### A target effective electron mass among crystals of space group P6_3/mmc

We have 10 crystals of space group P6_3/mmc. We want one with an effective electron mass of 0.128 mₑ, give or take 0.030 mₑ. Each candidate is calculated in turn with PBE in Quantum ESPRESSO. The minimum direct gap of every candidate is known from earlier calculations. Here they are.

\begin{tabular}{lr}
\hline
candidate & minimum direct gap (eV) \\
\hline
LiO & 2.07 \\
Sc2Zn2O5 & 2.49 \\
AlAuS2 & 1.87 \\
SiO2 & 5.37 \\
Zn2In2O5 & 0.74 \\
CsMgCl3 & 5.10 \\
YScO3 & 3.26 \\
LiGaC & 1.49 \\
AlAuSe2 & 1.10 \\
Zn2GaInO5 & 1.23 \\
\hline
\end{tabular}

Earlier results for crystals of space group P6_3/mmc show a trend. Those with a larger minimum direct gap mostly have a larger effective electron mass. We use this to guide the choice.

We start with CsMgCl3. The result is 0.385 mₑ. The last result is too high. So the next candidate has a smaller minimum direct gap: YScO3, at 3.26 eV. It gives 0.929 mₑ. YScO3 did not behave as the rule of thumb predicts. Its result is further from the target. The minimum direct gap is only part of the picture. We are above the target. We pick a crystal with a smaller minimum direct gap. That is Zn2In2O5, with 0.74 eV, and it gives 0.137 mₑ. That crystal meets the target of 0.128 mₑ. The search ends after three runs.